So here's the problem: for Pt (fcc), what share of Pt replaced by Au gives a volume per atom of 16.51 Å³, to within 0.10 Å³? We'll work it out with PBEsol calculations in VASP 6.6.1. We can only run the calculation at a fixed set of settings, namely 0, 25, 50, 75 and 100 %.

Our first setting is 0 %, and it gives 15.02 Å³.

So the opening run was at the edge of the range, and it gave too low a value. There is no room to go further out, which means every remaining candidate is on one side. We take 50 % next and get 15.94 Å³.

If we draw a straight line through the last two runs, it reaches the target at about 81 %. The nearest setting we can use is 75 %, and that gives 16.47 Å³.

This result is within the tolerance, which ends the search.